The question was at which pressure the lattice parameter c of PbO (Pbcm) reaches 4.701 Å, within 0.001 Å. We answered it with r2SCAN+rVV10 calculations in VASP. Calculations could be set up at 0, 1, 2, 3 and 4 GPa and at no other settings.

The search began at 0 GPa. The result was 4.721 Å. Because pressure usually shortens the lattice parameters and the last result was too high, the next setting followed directly: 1 GPa. Its run gave 4.714 Å. Following a straight line through the last two points, the target should be reached near 2.9 GPa. We used 3 GPa, the nearest available setting, and obtained 4.701 Å. With that, the target was met and the search was closed.